Task: find which of 17 single layers that contain sulfur has an electron affinity of 6.08 eV, within 0.08 eV. Electron affinity calculated one candidate at a time with LDA in VASP. Relaxation was done separately, with PBE+D3(BJ). Known values of band gap from previous calculations, per candidate:

| candidate | band gap (eV) |
|---|---|
| Zr2PtSnS8 | 0.822 |
| WMoS4 | 1.795 |
| Hf2TiSnS8 | 0.538 |
| PtS2 | 1.729 |
| MoS2 | 1.793 |
| ZrSn2S6 | 0.823 |
| WS2 | 1.924 |
| Bi2Te2S | 0.883 |
| ZrS2 | 0.970 |
| SnS2 | 1.402 |
| ZrSnSe3S | 0.680 |
| GaInSeS | 1.200 |
| As2S3 | 1.894 |
| ZrHfS4 | 0.972 |
| ZnCdP2S6 | 2.048 |
| Bi2Se2S | 0.857 |
| TiSn4S10 | 0.516 |

The choice of candidates relies on earlier results for single layers that contain sulfur, in which a larger band gap has mostly come with a smaller electron affinity.

PtS2 first. Result 4.82 eV. To bring the result up, Zr2PtSnS8 is calculated next, with a smaller band gap of 0.822 eV. It gives 5.67 eV. This is too low, so the next candidate has a smaller band gap: TiSn4S10, with 0.516 eV. It gives 6.09 eV. This is the crystal sought. Search closed.